**Determination of the biaxial strain in the (001) plane at which KInSe2 (I-42d) reaches a target band gap**

The question is at which biaxial strain in the (001) plane the band gap of KInSe2 (I-42d) equals 1.216 eV, to within 0.010 eV. It is answered by PBEsol+D3(BJ) calculations carried out in SIESTA. Structural relaxation was performed separately, with PBE. Runs are available only at the following settings: -2, -1, 0, +1 and +2 %.

At 0 %, the calculated value is 1.357 eV. Result too high. To establish the direction, the next run is at -1 %: 1.428 eV. From a linear estimate the target lies at about +2.0 %. At +2 %, the nearest available setting, the value is 1.212 eV. The tolerance is met. No further runs are made.